The question is at which biaxial strain in the (10-10) plane the strain normal to the plane of Cr2O3 (R-3c) reaches 1.66 %, within 0.20 %. I answered it with rigid-ion Morse calculations in LAMMPS. Only the following settings are available for the runs: -2, -1, +1 and +2 %.

Starting at +1 %, the run gives -0.83 %. The value so far is too low. Since a crystal that is stretched in a plane usually gets thinner across it, the next setting to try is -1 %, and that gives 0.88 %. A linear estimate from the last two runs says about -1.9 %. So the next run is at -2 %, the nearest available, giving 1.80 %. The result is within the tolerance around the target, which ends the search after three runs.